The question was which of 10 crystals of three elements had a maximum zone-centre phonon frequency without LO shift of 166.52 cm⁻¹, within 10.00 cm⁻¹. We calculated the maximum zone-centre phonon frequency without LO shift one candidate at a time, with SevenNet-l3i5 in SevenNet 0.13.0. We started from earlier results. The table gives the volume per atom for each candidate.

| candidate | structure | volume per atom (Å³) |
|---|---|---|
| GaInBi2 | P4_2/nmc | 30.21 |
| SnSiO4 | C222_1 | 17.49 |
| MnHgSi | half-Heusler | 20.47 |
| Ga2Cu9Au | P3m1 | 13.19 |
| Y3TiN4 | Pm-3m | 13.61 |
| MnRu5Sn6 | C2/m | 19.77 |
| ZnCuTe2 | Pmc2_1 | 27.41 |
| Al2Co3Ni3 | P-6m2 | 11.36 |
| FeNiPt2 | Pmmm | 13.63 |
| ZrHfN2 | P4/mmm | 11.96 |

Earlier results for crystals of three elements showed a pattern. Those with a larger volume per atom mostly had a lower maximum zone-centre phonon frequency without LO shift. This guided the choice.

GaInBi2 was calculated first. The maximum zone-centre phonon frequency without LO shift was 114.37 cm⁻¹.

The result was below the target. We chose ZnCuTe2, whose volume per atom was smaller at 27.41 Å³. It gave 170.50 cm⁻¹.

This was the crystal we were looking for. The search stopped.